Finding the biaxial strain in the (0001) plane at which Sc2GaInO6 (P-3m1) reaches a target in-plane stress

For Sc2GaInO6 (P-3m1), we look for the biaxial strain in the (0001) plane that gives an in-plane stress of 7.2 GPa within 0.9 GPa. Each run is a calculation with LDA in GPAW. Only the settings -2, -1, +1 and +2 % can be used in the calculations.

The run at -2 % serves as a starting point and gives -9.6 GPa. It is known that more stretching needs more tensile stress. With the present value too low, the search therefore continues with +1 %, and the result is 4.1 GPa.

The last two runs suggest, by a linear estimate, a setting of about +1.7 %. The closest one available is +2 %, and it yields 7.8 GPa. This result lies within the tolerance of the target, and the search ends here.